The task was to find the biaxial strain in the (0001) plane that brought the mean nearest-neighbour distance of Mg2SiSnO6 (R3) to 1.9047 Å, within 0.0020 Å. Calculations were done with r2SCAN in the unnamed code. Only the settings -1.5, 0, +1.5 and +3 % were accessible to the calculations.

Starting at 0 %, we obtained 1.8769 Å. So far the value had been too low. As stretching a crystal usually moves its atoms apart, the search continued at +1.5 %, where the result was 1.8900 Å.

From a straight line through the last two points, the target lay at about +3.2 %. The run at +3 %, the nearest setting, gave 1.9040 Å. The value was within the tolerance, which ended the search.

For reference, the table gives every run in the order it was made.

\begin{tabular}{lr}
\hline
strain (\%) & mean nearest-neighbour distance (Å) \\
\hline
0 & 1.8769 \\
1.5 & 1.8900 \\
3 & 1.9040 \\
\hline
\end{tabular}